Adjusting the mean nearest-neighbour distance of Zn2GaAgSe4 (I-42m) by varying the strain along [110] under uniaxial stress

We wish to determine the strain along [110] under uniaxial stress that brings the mean nearest-neighbour distance of Zn2GaAgSe4 (I-42m) to 2.4380 Å, to within 0.0005 Å. The calculations are made in the unnamed code with r2SCAN+D4. The available settings are limited to -2.4, -1.2, 0, +1.2 and +2.4 %, and the answer must be sought among these.

The first run, at 0 %, gives 2.4453 Å.

The current value is too high. From physics we expect the following: stretching a crystal usually moves its atoms apart. Following this, we continue with -1.2 % and obtain 2.4416 Å.

A linear estimate from the last two runs places the target near -2.4 %. The closest setting we can use is -2.4 %, and there the result is 2.4381 Å.

This lies within the tolerance, and we stop the search at this point.

The following table summarizes the runs discussed so far, arranged in the sequence in which they were performed.

```
strain (%),mean nearest-neighbour distance (Å)
0,2.4453
-1.2,2.4416
-2.4,2.4381
```